We search 8 crystals that contain aluminium for one with a band gap of 3.9 eV within 0.2 eV, calculating band gap with PBEsol in FLEUR for one candidate at a time. The calculations used structures relaxed at the PBE level.

The mean atomic mass of each candidate is known beforehand and listed below.

```
candidate,structure,mean atomic mass (u)
Y3AlN4,P-43m,43.72
Al4NiRhIr2,P4mm,81.75
AlGaInN3,Imm2,42.26
Al2O3,R-3,20.39
AlB2P2N,P3m1,20.76
AlFe2Co3,P4/mmm,52.58
NbAlMo2,Heusler,77.95
Al2O3,R3m,20.39
```

Earlier results for crystals that contain aluminium show that a higher mean atomic mass mostly accompanies a smaller band gap. This trend guides the choice of candidates.

Initial candidate: Al4NiRhIr2, with 0.0 eV. The last value lies below the target. Moving to a lower mean atomic mass, AlGaInN3 (42.26 u) is calculated, and 1.1 eV is obtained. The value falls short of the target. Al2O3 (R3m), whose mean atomic mass is lower at 20.39 u, is calculated next. It gives 3.9 eV. With this result, the crystal matching the target of 3.9 eV is found.